**The pressure that gives HgCdSe2 (P3m1) a chosen volume per atom**

The target is a volume per atom of 27.5 Å³ for HgCdSe2 (P3m1), within 0.1 Å³. The setting to vary is pressure. Each run uses MS2 in VASP. The settings at which a calculation may be performed are restricted to 0, 1, 2, 3 and 4 GPa.

Start at 0 GPa. The result is 29.0 Å³.
So far the result was too high. It is known that pressure lowers the volume per atom. That pointed to 2 GPa as the next setting. The run gave 28.0 Å³.
A linear estimate puts the target near 3.0 GPa. The nearest setting available is 3 GPa. There the result is 27.5 Å³.
The value is close enough to the target. No further runs are needed.